Question: at which strain along [001] under uniaxial stress does the volume per atom of AlPtMo6 (Pm-3) reach 15.82 Å³, within 0.02 Å³? The answer is obtained from SevenNet-0 calculations in SevenNet. Calculations are available only at -2, -1, 0, +1 and +2 %.

Run 1: 0 %, result 15.63 Å³. It is known that stretching a crystal usually gives it more volume. As the value so far is too low, the search continued with +1 %. The result was 15.72 Å³. A straight line through the last two results puts the target near +2.1 %. At +2 %, the nearest setting available, the value is 15.81 Å³. The deviation from the target 15.82 Å³ is within the tolerance, so the search stops here.

Complete list of runs, in order of execution:

<table>
<tr><th>strain (%)</th><th>volume per atom (Å³)</th></tr>
<tr><td>0</td><td>15.63</td></tr>
<tr><td>1</td><td>15.72</td></tr>
<tr><td>2</td><td>15.81</td></tr>
</table>